## Which shear strain between [010] and [001] brings the mean nearest-neighbour distance of Ti2CrN3 (C2/m) to a set value

For Ti2CrN3 (C2/m), the mean nearest-neighbour distance is to be brought to 2.062 Å, within 0.001 Å, by choosing the shear strain between [010] and [001]. Calculations with PET-OMat-S in UPET at different settings settle the question. Calculations are available only at 0, +1.5, +3 and +4.5 %, so the answer has to be chosen from among these settings.

At +4.5 %, the first run gives a value of 2.054 Å. We started at one end of the available settings, and the value there is too low. Only the settings on the opposite side can help, so the next run uses +3 % and yields 2.062 Å. This meets the target of 2.062 Å within the tolerance, which ends the search.